Target: maximum zone-centre phonon frequency without LO shift of 301.2 cm⁻¹, within 9.0 cm⁻¹, among 9 crystals that contain phosphorus. Method PBEsol, program unnamed, one candidate per run. The table below lists the bulk modulus for each candidate, as obtained in earlier calculations.

```
candidate         bulk modulus (GPa)
In6AsP5 (P3m1)                 64.94
Ca3Ag3Bi2P (P-6)               60.15
In4SbAs2P (P3m1)               53.33
Al6SbAsP4 (Cm)                 77.36
Al3SbAsP (Cm)                  69.18
TaNb3P4 (C2)                  206.39
CuAg2PS4 (I-4)                 75.85
GaB2P3 (P3m1)                 123.83
Hf2PC (P-3m1)                 185.60
```

Earlier results for crystals that contain phosphorus show that those with a higher bulk modulus mostly have a higher maximum zone-centre phonon frequency without LO shift. This trend, which holds for crystals that contain phosphorus, was used to guide the choice.

First run, Al3SbAsP: maximum zone-centre phonon frequency without LO shift 412.7 cm⁻¹.

This is too high, so a crystal with a lower bulk modulus is taken next: In4SbAs2P, with 53.33 GPa. It gives 303.4 cm⁻¹.

With this result the search ends, since this crystal is the one being looked for.